Among 12 crystals of space group Pmmn, which has a formation energy of -2.52 eV/atom, within 0.08 eV/atom? We calculate the formation energy for one candidate after another with PBE+U in VASP. Known values of the mean atomic mass for the candidates are as follows.

| candidate | mean atomic mass (u) |
|---|---|
| SrCr3O7 | 32.33 |
| NaLi4VO4 | 16.57 |
| KNaMn4O8 | 29.27 |
| GdIn3Cu3 | 98.91 |
| Mn4Ag3O8 | 44.76 |
| BaV3O7 | 36.56 |
| SrMnCrO4 | 36.94 |
| CsLi2FeO3 | 35.80 |
| Gd3In2Pd6Sn3 | 121.15 |
| CaTi2Cr2O9 | 27.41 |
| CaV2O5 | 27.74 |
| SrVMn2O7 | 32.77 |

Earlier results for crystals of space group Pmmn show that those with a higher mean atomic mass mostly have a higher formation energy. This guides the choice of the next candidate. The first candidate is CaTi2Cr2O9. Its formation energy comes out as -2.82 eV/atom. The result is below target, so a higher mean atomic mass is called for. SrMnCrO4 has 36.94 u and comes out at -2.52 eV/atom. The condition is satisfied, and the search is complete after two runs.